### Selecting a crystal by density from crystals of space group Cmmm that contain oxygen

I searched 12 crystals of space group Cmmm that contain oxygen for a density of 5.826 g/cm³ within 0.200 g/cm³. The density of each candidate was computed individually with PBE in VASP 6.6.1. The following table gives the known mean atomic mass for every candidate.

| candidate | mean atomic mass (u) |
|---|---|
| GaHgO2 | 75.6 |
| Ba4SnPbO8 | 71.7 |
| Ru3O8 | 39.2 |
| SrCu2O3 | 43.8 |
| HfTi2Pb3O9 | 69.3 |
| La2ScAl3O9 | 36.5 |
| ZrSiO4 | 30.6 |
| KLiTa2O6 | 50.4 |
| Hf3GeO8 | 61.3 |
| NbV3O8 | 31.1 |
| PtRhO4 | 60.3 |
| NbRu3O8 | 43.7 |

Among crystals of space group Cmmm that contain oxygen, a higher mean atomic mass has mostly gone with a higher density in earlier results. This guided the choice of candidates.

I began with Ba4SnPbO8, which gave 6.766 g/cm³. To bring the value down, I chose Hf3GeO8, whose mean atomic mass is lower at 61.3 u. Its result was 8.519 g/cm³. With Hf3GeO8, the value moved away from the target instead of toward it, so the mean atomic mass cannot be the only factor. To bring the value down, I chose NbV3O8, whose mean atomic mass is lower at 31.1 u. Its result was 4.912 g/cm³. A straight line through the last two results put the target at a mean atomic mass of about 38.8 u. Of the remaining candidates, Ru3O8 came nearest (39.2 u) and gave 5.807 g/cm³. With this result inside the tolerance, this crystal is the one sought, found after four runs.